We're looking among 10 films that contain magnesium for one with an electron affinity of 2.325 eV, to within 0.070 eV. We work through them one by one, using HSE06@PBE in GPAW. The geometries come from an earlier relaxation with PBEsol.

From earlier calculations we already know the band gap for every candidate. The table lists them.

| candidate | crystal structure | film | band gap (eV) |
|---|---|---|---|
| MgSe(110) | zinc blende | 12.6 Å | 3.668 |
| Mg2ZnS3(11-20) | P-3m1 | 7.3 Å | 2.663 |
| MgS(110) | rock salt | 7.3 Å | 2.849 |
| MgSiN2(110) | I-42d | 11.4 Å | 4.004 |
| Mg4ZnO5(100) | C2/m | 17.2 Å | 1.789 |
| MgCdS2(11-20) | P3m1 | 4.1 Å | 3.912 |
| MgBeO2(11-20) | P3m1 | 10.5 Å | 5.025 |
| Mg2ZnO3(010) | Immm | 8.5 Å | 4.222 |
| Sr2MgH5Cl(10-10) | – | 9 Å, Cl at the surface | 3.324 |
| Mg3Se2S(100) | I-4m2 | 4.1 Å | 4.076 |

So to pick the next candidate, we lean on what earlier results show for films that contain magnesium: those with a larger band gap mostly have a smaller electron affinity.

1. We start with Mg2ZnO3(010), and its electron affinity comes out at 2.158 eV.
2. This is too low. A crystal with a smaller band gap is next. This is MgSiN2(110), with a band gap of 4.004 eV. It gives 2.236 eV.
3. A straight line through the last two results puts the target at a band gap of about 3.755 eV. The closest remaining candidate is MgSe(110), at 3.668 eV, and it gives 3.258 eV.
4. A linear estimate from the last two runs points to a band gap of around 3.975 eV. So next is MgCdS2(11-20), at 3.912 eV, and the result is 3.254 eV.

So here's where we ended up after four runs. Going by the results and the rule we searched with, the crystal we want should have a band gap between 3.912 eV and 4.004 eV. None of the candidates we haven't tried falls in that window, though. The closest we got was MgSiN2(110), at 2.236 eV.